### Screening of crystals that contain potassium by elastic constant C33

Candidates: 12 crystals that contain potassium. Wanted: an elastic constant C33 of 67.12 GPa, tolerance 8.00 GPa. The elastic constant C33 is computed candidate by candidate with r2SCAN in the unnamed plane-wave code. Earlier calculations give the formation energy for every candidate. These values are listed here.

```
candidate    structure  formation energy (eV/atom)
KBiO2             R-3m                      -1.367
KTiS2            P-3m1                      -1.562
KGeSb           P6_3mc                      -0.332
KLaZr2O6        P4/mmm                      -3.483
K2Na3Cl5        I4/mmm                      -2.117
K4CdAs2           R-3m                      -0.555
KNa2CuO2          I4mm                      -1.233
KNaAl2Te4         I422                      -0.888
KNa2AuO2          I4mm                      -1.188
K3NaS2O8         P-3m1                      -2.037
Rb2KTa2NbO9       P3m1                      -2.814
Rb2KTaNb2O9       P3m1                      -2.768
```

The search relies on earlier results for crystals that contain potassium. In these, the elastic constant C33 is mostly lower where the formation energy is higher. Starting candidate: Rb2KTaNb2O9, with 230.93 GPa. The result is above the target. KNa2AuO2 has a higher formation energy (-1.188 eV/atom) and is tried next. It gives 61.78 GPa. This is the crystal the search was for. The search ends.